### Selection by mean nearest-neighbour distance among crystals of three elements

Which of 10 crystals of three elements has a mean nearest-neighbour distance of 2.84 Å, within 0.03 Å? To answer this, the mean nearest-neighbour distance is computed for each candidate in turn, with r2SCAN in the unnamed plane-wave code. The mean atomic mass of each candidate is already known and is listed below.

```json
[
  {"candidate": "PtGeAs", "structure": "half-Heusler", "mean atomic mass (u)": 114.2},
  {"candidate": "NbWC2", "structure": "P-6m2", "mean atomic mass (u)": 75.2},
  {"candidate": "Pt2SiGe", "structure": "P4mm", "mean atomic mass (u)": 122.7},
  {"candidate": "TiTaN", "structure": "P3m1", "mean atomic mass (u)": 80.9},
  {"candidate": "Hf2PC", "structure": "R3m", "mean atomic mass (u)": 100.0},
  {"candidate": "HfNb2N3", "structure": "I4/mmm", "mean atomic mass (u)": 67.7},
  {"candidate": "LuAuSn", "structure": "half-Heusler", "mean atomic mass (u)": 163.5},
  {"candidate": "ZrHfSe4", "structure": "I-4m2", "mean atomic mass (u)": 97.6},
  {"candidate": "Zr2CN", "structure": "P-6m2", "mean atomic mass (u)": 52.1},
  {"candidate": "CdSn4Se5", "structure": "I4/m", "mean atomic mass (u)": 98.2}
]
```

The choice was guided by a trend found in earlier results for crystals of three elements: where the mean atomic mass is higher, the mean nearest-neighbour distance is mostly larger as well. The search begins with TiTaN, which gives 2.12 Å. To raise the result, a candidate with a higher mean atomic mass is selected: LuAuSn (163.5 u), giving 2.86 Å. This crystal is therefore the one sought.